In this example, the share of C replaced by N is sought at which the longitudinal speed of sound of HfC (rock salt) reaches 5.907 km/s, within 0.030 km/s. The question is answered by calculations with SevenNet-0 in SevenNet 0.13.0. For this question, the settings at which runs can be carried out are 0, 25, 50, 75 and 100 %, and no others.

A value of 6.041 km/s is found in the first run, which is made at 0 %.

The first run was made at an end of the range, and the value obtained was too high. Only the settings on one side therefore remain, so 25 % is tried next. It gives 5.909 km/s. The result is close enough to the target, 5.907 km/s, and no further runs are needed. In total, two runs were made.